The goal is a mean nearest-neighbour distance of 1.979 Å for MgTaNbO6 (P-42_1m), within 0.002 Å. We vary the biaxial strain in the (100) plane and calculate each setting with PBEsol in the unnamed plane-wave code. We pick the answer from -3, -1.5, 0, +1.5 and +3 %, because those are the only settings we can run.

Starting at 0 %, we obtain 1.987 Å.

So far the result is too high. We know that stretching a crystal usually moves its atoms apart, so the next run uses −3 % and gives 1.969 Å.

A straight line through the last two points meets the target at roughly −1.3 %. At −1.5 %, the nearest setting, we get 1.979 Å.

With 1.979 Å at −1.5 %, the search ends after three runs.

For reference, the next table shows each run from this page in the order in which it was made.

| strain (%) | mean nearest-neighbour distance (Å) |
|---|---|
| 0 | 1.987 |
| −3 | 1.969 |
| −1.5 | 1.979 |